### Finding the pressure that gives YSc2InN4 (P4mm) a chosen density

At which pressure does the density of YSc2InN4 (P4mm) reach 5.74 g/cm³, within 0.01 g/cm³? This section answers the question with MACE-MPA-0 calculations in MACE. Calculations are available at 0, 2.5, 5 and 7.5 GPa and at no other settings.

The search begins with a run at 0 GPa, which gives 5.66 g/cm³. We know that pressure raises the density. With the current value too low, this points to 2.5 GPa as the next setting, which gives 5.74 g/cm³. This meets the tolerance, and the search finishes.